# Adjusting the biaxial strain in the plane normal to [001] until Cs3P (P6/mmm) has the required volume per atom

Which biaxial strain in the plane normal to [001] puts the volume per atom of Cs3P (P6/mmm) at 63.6 Å³, within 0.2 Å³? Calculations with PBEsol in the unnamed plane-wave code settle it. Runs are only available at -0.89, 0, +1.14 and +2.87 %.

The first run, at 0 %, gives 60.4 Å³.

The value is too low, and since stretching a crystal usually gives it more volume, the next run uses +1.14 %. It gives 61.7 Å³.

The last two runs, joined by a straight line, put the target near +2.81 %. The closest available, +2.87 %, gives 63.7 Å³.

That is within the tolerance, so the search stops here.

Every run above is in the table below, in the order it was made.

| strain (%) | volume per atom (Å³) |
|---|---|
| 0 | 60.4 |
| 1.14 | 61.7 |
| 2.87 | 63.7 |